Calculations with MS2 in GPAW are used to find out at which pressure the density of BAsO4 (I-4) equals 3.827 g/cm³, to within 0.030 g/cm³. The set of settings for which runs can be carried out is fixed to 0, 3, 6 and 9 GPa.

The search starts at 9 GPa, where the result is 4.132 g/cm³. The next setting follows from the fact that pressure raises the density. Since the value so far is too high, the run is made at 6 GPa, and the result is 3.977 g/cm³. A straight line through the last two runs reaches the target at about 3.1 GPa. The nearest available setting is 3 GPa, which gives 3.808 g/cm³. That is close enough to the target of 3.827 g/cm³, and the search stops after three runs.

All of the runs from the steps above are collected here in the order they were carried out.

| pressure (GPa) | density (g/cm³) |
|---|---|
| 9 | 4.132 |
| 6 | 3.977 |
| 3 | 3.808 |